The question to be answered is which of 10 crystals that contain aluminium has a band gap of 1.390 eV, within 0.200 eV. The band gap is calculated for one candidate at a time with PBEsol in SIESTA 5.4.2. Before the values were computed, the structures were relaxed with r2SCAN. Values of mean atomic mass, already available for all candidates, are listed here.

```json
[
  {"candidate": "Sc3AlB2N6", "structure": "Cm", "mean atomic mass (u)": 22.3},
  {"candidate": "Al4Ga3InN8", "structure": "Cm", "mean atomic mass (u)": 34.0},
  {"candidate": "Al2NiCu3O6", "structure": "C2/m", "mean atomic mass (u)": 33.3},
  {"candidate": "Al6Sb2As3P", "structure": "Pm", "mean atomic mass (u)": 55.1},
  {"candidate": "Al5SbP2N2", "structure": "R3m", "mean atomic mass (u)": 34.7},
  {"candidate": "KAlGeO4", "structure": "P31c", "mean atomic mass (u)": 29.0},
  {"candidate": "HfAlCN", "structure": "R3m", "mean atomic mass (u)": 57.9},
  {"candidate": "Al5GaAs3P3", "structure": "P3m1", "mean atomic mass (u)": 43.5},
  {"candidate": "AlGa7N8", "structure": "Cm", "mean atomic mass (u)": 39.2},
  {"candidate": "YSc2AlO6", "structure": "R-3", "mean atomic mass (u)": 30.2}
]
```

The selection is guided by earlier results for crystals that contain aluminium, in which a higher mean atomic mass mostly accompanies a smaller band gap. A first calculation is made for Sc3AlB2N6, giving 2.120 eV. As the result is too high, KAlGeO4 is taken next, its mean atomic mass of 29.0 u being higher. The calculation gives 3.831 eV. The result for KAlGeO4 has moved away from the target, contrary to the rule of thumb, so the mean atomic mass is evidently not all that matters. The search is nevertheless continued. A value above the target calls for a crystal with a higher mean atomic mass. The choice falls on Al5GaAs3P3 (43.5 u), which yields 1.263 eV. This crystal is therefore the one sought, and the search is ended.